Using SevenNet-l3i5 in SevenNet, we look for the biaxial strain in the (001) plane that brings the density of TiAlCo2 (P4/mmm) to 6.322 g/cm³, allowing a tolerance of 0.007 g/cm³. It should be kept in mind that the calculations were restricted to -1, 0, +1 and +2 %.

We begin at -1 %, where the calculation yields 6.463 g/cm³. The current value is too high, and the physics offers a clear guide here: stretching a crystal usually lowers its density. Following this, the search turns to 0 %, where the value is 6.420 g/cm³. Fitting a straight line to the last two results gives an estimate of about +2.3 %. The nearest available choice is +2 %, where the calculation returns 6.325 g/cm³. This meets the target of 6.322 g/cm³ within the tolerance, which concludes the search after three runs.